Screening of crystals that contain titanium for a target density of states near the Fermi level

Which of 9 crystals that contain titanium has a density of states near the Fermi level of 0.51 states/eV per atom, within 0.03 states/eV per atom? Candidates were calculated one at a time using PBE in SIESTA 5.4.2. The crystal structures had been relaxed with r2SCAN beforehand.

The mean atomic mass of each candidate was already known and is listed below.

| candidate | structure | mean atomic mass (u) |
|---|---|---|
| ZrHfTi2N2 | Amm2 | 66 |
| Ti2CuAg | P3m1 | 67 |
| TiNbAlC | P-3m1 | 45 |
| Ba2TiNbO6 | P4/mmm | 51 |
| Sr2TiNbO6 | P4/mmm | 41 |
| TiIrSi2 | P2_1/m | 74 |
| TiMoC2 | R-3m | 42 |
| HfTi2CN2 | I4/mmm | 52 |
| Ti4W2CN | P-3m1 | 73 |

For crystals that contain titanium, earlier results indicated that the density of states near the Fermi level was mostly higher where the mean atomic mass was higher. The search made use of this.

Run one was done for HfTi2CN2 and gave 0.37 states/eV per atom. With the result too low, the search moved to a higher mean atomic mass: ZrHfTi2N2 (66 u), which gave 0.49 states/eV per atom. The requirement was met, and no further crystals were examined.